The task is to find, among 9 films that contain nickel, one with a density of states near the Fermi level of 0.7 states/eV per atom to within 0.1 states/eV per atom. Candidates are calculated one by one with LDA in VASP 6.6.1.

The mean nearest-neighbour distance of each candidate is known from earlier calculations and is listed below.

| candidate | crystal structure | film | mean nearest-neighbour distance (Å) |
|---|---|---|---|
| Fe2CoNi(110) | Pmmm | 5.9 Å | 2.400 |
| AlNi2Bi(100) | Pmn2_1 | 3.9 Å | 2.351 |
| NiIrRu2(110) | – | 8 Å, Ni at the surface | 2.487 |
| Ti2Ni2SiGe(100) | Pmn2_1 | 7.3 Å | 2.340 |
| NiCu(0001) | – | 8 Å, Cu at the surface | 2.419 |
| Li3AlCoNiO6(010) | – | 8 Å, Ni at the surface | 1.884 |
| Fe3NiB2(110) | Fmm2 | 3.5 Å | 1.953 |
| NiRhRu2(100) | – | 8 Å, Rh at the surface | 2.519 |
| NiCu4(100) | C2/m | 10.7 Å | 2.429 |

Among films that contain nickel, a larger mean nearest-neighbour distance has mostly gone with a higher density of states near the Fermi level in earlier results, and the choice is guided by this. For Li3AlCoNiO6(010), the first candidate, the density of states near the Fermi level comes out at 0.3 states/eV per atom. The value lies below the target, so Fe3NiB2(110), whose mean nearest-neighbour distance of 1.953 Å is larger, is calculated next, giving 0.7 states/eV per atom. As the value meets the target of 0.7 states/eV per atom within the tolerance, the search ends with this crystal.